Matching a required effective hole mass within crystals that contain phosphorus

Which of 10 crystals that contain phosphorus has an effective hole mass of 0.14 mₑ, within 0.03 mₑ? The effective hole mass is calculated with PBE in VASP 6.6.1, one candidate at a time. For each candidate, the minimum direct gap from earlier calculations is given in the table below.

| candidate | structure | minimum direct gap (eV) |
|---|---|---|
| GaPSe4 | I-4 | 1.843 |
| Al6GaAs6P | R3m | 1.341 |
| Al4As3P | I-42m | 1.501 |
| Ga2AsP | P2_1/m | 0.448 |
| Ga3As2P | P3m1 | 0.506 |
| Ti2AlPd2P | R3m | 0.574 |
| MgGeP2 | I-42d | 1.525 |
| Al2In4AsP5 | Pm | 0.795 |
| LaCuPCl | R3m | 1.988 |
| Al4As3P | P-43m | 1.384 |

Earlier results for crystals that contain phosphorus show that a larger minimum direct gap mostly goes with a larger effective hole mass. This is used to guide the choice of candidates.

The search is begun with Ti2AlPd2P, for which 0.78 mₑ is obtained. Too high a value calls for a smaller minimum direct gap, and Ga2AsP, with 0.448 eV, is calculated next, yielding 0.13 mₑ. This is the crystal that was sought, and the search ends after two runs.